Search of crystals of space group R3m for a given band gap

Target: band gap of 0.34 eV, tolerance 0.07 eV, among 10 crystals of space group R3m. Band gap is computed per candidate, using PBEsol in FLEUR. These calculations start from structures relaxed with LDA. Known mean atomic mass for each candidate:

```
candidate  mean atomic mass (u)
GaInSbAs                   95.3
K2TaNbO6                   44.8
ZnCdTeSe                   96.1
SnPbBi2                   186.0
Al2SbAs                    62.7
MgZnSe2                    61.9
TaCo3CuW                  100.9
MgHgSe2                    95.7
GePbBi2                   174.4
Pb4Te2SeS                 149.4
```

Earlier results for crystals of space group R3m show that a higher mean atomic mass mostly comes with a smaller band gap. This guides the choice of candidate. Starting with K2TaNbO6, the band gap comes out as 2.19 eV. Result too high. Next candidate Pb4Te2SeS, mean atomic mass 149.4 u, higher than before. Result 0.30 eV. This crystal meets the target within tolerance. The search stops here.